At which share of Ta replaced by V does the maximum gap near the Fermi level of Ta2O5 (Pmmn) reach 3.26 eV, within 0.02 eV? We answer this with calculations using HSE06 in VASP 6.6.1. Runs are available at 0, 6.25, 12.5 and 25 % and at no other settings.

To begin, we try 25 %. The result is 3.11 eV. The value from the first run, made at the end of the range, is too low. The remaining settings all lie on one side, so 12.5 % comes next. It yields 3.19 eV. The straight line through our last two points crosses the target near 1.6 %. Running at 0 %, the closest setting, gives 3.83 eV.

The target lies between the results at 0 % and 12.5 %, so we try 6.25 %, which lies between them. It gives 3.25 eV. This result is close enough to the target, so the search stops after four runs. If we interpolate between our runs, the setting that gives exactly 3.26 eV is about 6.14 %.